Locating a prescribed ionisation energy within films that contain sulfur

Which of 10 films that contain sulfur has an ionisation energy of 5.63 eV, within 0.06 eV? The ionisation energy is calculated with PBEsol in GPAW, one candidate at a time. The geometries had been relaxed with LDA before the present calculations.

The table lists the band gap of every candidate, taken from earlier calculations.

```
candidate       crystal structure                    film  band gap (eV)
AlInS3(10-10)            P6_3/mmc                  10.2 Å           0.96
SiS2(110)                   I-42d                  17.1 Å           2.40
ZrPbS3(010)                  Pnma                   5.6 Å           1.45
PbS(001)                rock salt                  17.5 Å           0.79
Sc2SeS2(100)                I-4m2                   7.6 Å           0.44
ZrSnS4(110)                  Imma                   5.1 Å           0.94
Cd2TeS(11-20)                P3m1                   8.6 Å           1.58
HfSnS3(010)                  Pnma                   3.7 Å           1.95
ZnHg2Te2S(010)                  –  13 Å, S at the surface           0.31
Sb4Te3S3(010)                C2/m                   8.2 Å           0.76
```

Previous results on films that contain sulfur indicate that the ionisation energy is mostly higher when the band gap is larger. This trend directs the search.

The first candidate is ZrSnS4(110). Its ionisation energy comes out as 5.98 eV. Since the value is above the target, the search moves to a smaller band gap. Sc2SeS2(100), at 0.44 eV, yields 5.69 eV. This crystal is the one sought, and the search stops after two runs.